How the band gap of Cd2TeSe (P-4m2) responds to share of Cd replaced by Zn

We seek the share of Cd replaced by Zn for which the band gap of Cd2TeSe (P-4m2) equals 1.258 eV within 0.030 eV. The calculations are done with r2SCAN using the unnamed code. Calculations could be carried out at 0, 25, 50, 75 and 100 % and at no other settings.

Run one is at 50 %, with a result of 1.015 eV. The value falls short of the target. A second run at 100 % is needed to find the direction. It yields 1.470 eV. A straight line through the last two runs reaches the target at about 77 %. The nearest available setting is 75 %. It gives 1.237 eV. This is close enough to the target value of 1.258 eV. The search therefore ends.

Each run mentioned so far appears in the table below. Rows follow the order in which the runs were made.

```
share replaced (%)  band gap (eV)
50                          1.015
100                         1.470
75                          1.237
```